**Setting the pressure for a given change in volume per atom of ScTa2GaO8 (Imm2)**

It is to be determined at which pressure a change in volume per atom of -1.78 % ± 0.20 % is obtained for ScTa2GaO8 (Imm2). PBE calculations are run in VASP for this. The runs are restricted to 2.5, 5, 7.5 and 10 GPa.

The search is started at 2.5 GPa, where -1.24 % results.
Too high a value was returned by the first run, made at an extreme setting. This left settings on a single side, of which 5 GPa was taken next. It gave -2.39 %.
Since no setting lies between 2.5 GPa and 5 GPa, and neither of their results is within the tolerance of the target, the search stops here. The target of -1.78 % is bracketed by the two results. The closest result is -1.24 %, at 2.5 GPa, and a straight-line estimate gives about 3.7 GPa for -1.78 %.